# Searching crystals of space group Pmm2 for a given longitudinal speed of sound

Consider 14 crystals of space group Pmm2. Using PBEsol in the unnamed code, we calculate the longitudinal speed of sound candidate by candidate until one reaches 7.00 km/s within 0.08 km/s.

The volume per atom of every candidate is already known from earlier calculations, and the values are collected in the following table.

```
candidate   volume per atom (Å³)
TiTaCN                     10.54
NbWSiC                     13.38
MgZn5Te6                   28.77
AlGaSbP                    24.28
TaWMo2N4                   10.13
Al3SbAsP                   23.91
Al6Sb3AsP2                 24.93
TaWMo2P4                   14.49
TaWMo2As4                  16.13
PtRhMo2                    14.55
TaW2MoC4                   10.49
Ca2In2O5                   15.39
Ti2WMoSi4                  14.32
HfTi2TaN4                  10.14
```

Earlier results for crystals of space group Pmm2 show that volume per atom and longitudinal speed of sound mostly move in opposite directions, so that a larger volume per atom tends to go with a smaller value of longitudinal speed of sound. We use this to guide the choice among the candidates.

1. We start with PtRhMo2, for which the calculation gives 6.14 km/s.
2. This is too low, so we turn to a crystal with a smaller volume per atom: TaWMo2N4, whose volume per atom is 10.13 Å³. It gives 7.18 km/s.
3. Joining the last two results by a straight line, we expect the target near a volume per atom of 10.89 Å³. The closest remaining candidate is TiTaCN, at 10.54 Å³, which yields 6.73 km/s.
4. The value lies below the target, so the next candidate should have a smaller volume per atom. We take HfTi2TaN4, with 10.14 Å³, and obtain 7.02 km/s.

With this result the search ends, since the crystal matches the target of 7.00 km/s.